# A crystal with a target Fermi velocity from a set of crystals of two elements

Among 11 crystals of two elements, we search for one with a Fermi velocity of 1.88 ×10⁵ m/s, within 0.40 ×10⁵ m/s. Candidates are calculated one at a time with PBE in Quantum ESPRESSO 7.5. From earlier calculations, the candidates have the following volumes per atom.

```
candidate   structure  volume per atom (Å³)
CuAu3      Cu3Au type                 16.51
Al3Co           P-3m1                 14.34
SiPb        CsCl type                 24.02
SrN2           I4/mmm                 15.50
RuMo2        fluorite                 17.72
TaNb           P4/mmm                 18.50
Ta2Ag       CdI2 type                 18.22
FeRh        CsCl type                 13.61
LiIn        CsCl type                 19.65
NiPd            P-3m1                 13.40
BiO2         fluorite                 14.00
```

In crystals of two elements, earlier results link a larger volume per atom mostly to a higher Fermi velocity. This trend guides which candidate comes next.

The Fermi velocity of LiIn, the first candidate, comes out as 12.15 ×10⁵ m/s. Since the value exceeds the target, FeRh follows, with a smaller volume per atom (13.61 Å³) and a result of 3.00 ×10⁵ m/s. This is too high, so a crystal with a smaller volume per atom is next: NiPd, at 13.40 Å³. It gives 1.97 ×10⁵ m/s. The result meets the target of 1.88 ×10⁵ m/s within tolerance, and the search ends with this crystal after three runs.